# The band gap of crystals that contain tin: a search for a set value

The task is to find a crystal with a band gap of 1.826 eV, within 0.100 eV. There are 13 crystals that contain tin to choose from. We calculate them one by one with HSE06@PBE in GPAW. The structures used here come from an earlier relaxation with PBEsol.

For each candidate we already know the mean atomic mass:

| candidate | structure | mean atomic mass (u) |
|---|---|---|
| HfSi2GeSn2N8 | Cm | 46.9 |
| Ag3SnP7 | P2_1/m | 59.9 |
| HfSi2SnO8 | Pm | 40.1 |
| SnO2 | P4_2/nmc | 50.2 |
| SiSn | P3m1 | 73.4 |
| BeSnP2 | I-42d | 47.4 |
| Na2SnTeO6 | R-3 | 38.8 |
| Zn2Cd2GeSnO8 | Pmm2 | 48.2 |
| Si2GeSnO8 | P3 | 31.3 |
| SiSn6O8 | P6_3mc | 57.9 |
| Cs2Sn2Br3Cl3 | P4mm | 84.9 |
| Si2GeSnO8 | Cmmm | 31.3 |
| SnSiO4 | P-42_1m | 35.1 |

Among crystals that contain tin, a higher mean atomic mass mostly goes with a smaller band gap. Earlier results show this. It guides our choice. The first candidate is SnO2. Its band gap comes out as 2.428 eV. This lies above the target. So we move to a higher mean atomic mass. SiSn6O8 has 57.9 u and gives 2.393 eV. Too high. We need a higher mean atomic mass, so we take SiSn (73.4 u). It gives 0.952 eV. Linear estimate puts the mean atomic mass at about 64.0 u, so Ag3SnP7 (59.9 u) is next. It gives 1.058 eV. The search ends here without a match. From the results so far and the rule behind the search, the wanted crystal should have a mean atomic mass between 57.9 u and 59.9 u. No untried candidate falls in that range. The closest result was that of SiSn6O8, at 2.393 eV.